We search 11 crystals that contain hafnium for a formation energy of −2.57 eV/atom, within 0.07 eV/atom, and calculate the formation energy for one candidate at a time with PBEsol in VASP. The following table gives the mean atomic mass for each candidate, which is known before the search.

| candidate | mean atomic mass (u) |
|---|---|
| HfSnO4 (I4_1/a) | 60.2 |
| HfTiCu2Ge2 (I4mm) | 83.1 |
| Zr4HfCN4 (R3m) | 61.1 |
| Hf2TeN2 (P-3m1) | 102.5 |
| Hf5Nb3C8 (P4mm) | 79.2 |
| HfTiGe2O8 (P-1) | 41.6 |
| ZrHfSe4 (P4/mmm) | 97.6 |
| HfTaNb5N7 (Cm) | 65.9 |
| Ca2ZrHfS6 (Pmc2_1) | 54.2 |
| ZrHf3Si2N2 (Pm) | 88.9 |
| Ba2HfVO6 (P4/mmm) | 60.0 |

Earlier results show a trend for crystals that contain hafnium. When their mean atomic mass is higher, their formation energy is mostly higher as well, so I let this guide the choice. The search opens with HfTiCu2Ge2, which gives −0.53 eV/atom. With the result above the target, we turn to a lower mean atomic mass. The candidate HfTiGe2O8 has a mean atomic mass of 41.6 u and gives −2.53 eV/atom. This matches −2.57 eV/atom within the tolerance, so the search ends here after two runs.